**On the biaxial strain in the (0001) plane required for a specified band gap in Li3N (P6/mmm)**

The question considered here is which biaxial strain in the (0001) plane brings the band gap of Li3N (P6/mmm) to 2.62 eV, to within 0.01 eV. It is answered by calculations in Quantum ESPRESSO 7.5 with PBE0. Prior to these calculations, the crystal structures were relaxed with PBEsol. Runs were possible at -2.4, -1.2, 0, +1.2 and +2.4 % only, and the discussion below is confined to these settings.

The search begins at 0 %, where the result is 2.67 eV. This value is above the target, and a single run does not reveal in which direction the setting should change. A second calculation is therefore made at +2.4 %, giving 2.58 eV.

A linear estimate based on the last two runs places the target near +1.3 %. The closest setting that can be used is +1.2 %, and there the result is 2.63 eV. The result agrees with the target of 2.62 eV to within the tolerance, so no further runs are required.